The aim was to find the pressure that brings the density of ZnSO4 (F-43m) to 2.422 g/cm³, within a tolerance of 0.008 g/cm³, on the basis of PBEsol calculations carried out in VASP. Runs can be carried out only at 0, 1.5, 3, 4.5 and 6 GPa, with no intermediate settings.

We began at 0 GPa, which yields 2.270 g/cm³. With the current value too low, the choice of the next setting follows from the fact that pressure raises the density. Accordingly, 1.5 GPa is calculated next and yields 2.312 g/cm³. From a straight line through the last two points, the target should lie at roughly 5.4 GPa. The run at 6 GPa, the nearest setting available, yields 2.424 g/cm³. The result lies close enough to 2.422 g/cm³ to fall within the tolerance, and no further runs are needed.